## Finding the right shear strain between [1-100] and [11-20] for a target minimum direct gap of SiC (P6_3mc)

We want to find the shear strain between [1-100] and [11-20] at which SiC (P6_3mc) has a minimum direct gap of 3.694 eV, to within 0.010 eV. The calculations use MS2 in GPAW. Before these calculations, the crystal structures were relaxed with a different method, HSE06. In this set of calculations, runs are possible at 0, +1.5, +3 and +4.5 % and nowhere in between.

We start at +4.5 % and get 3.496 eV.

We started at the edge of the range and landed too low. From here the search can only go one way, so we try +1.5 %. This gives 3.636 eV.

Drawing a straight line through the last two results, we expect the target at about +0.3 %. At 0 %, the nearest setting we can use, the result is 3.696 eV.

That is within the tolerance, so the search ends here after three runs.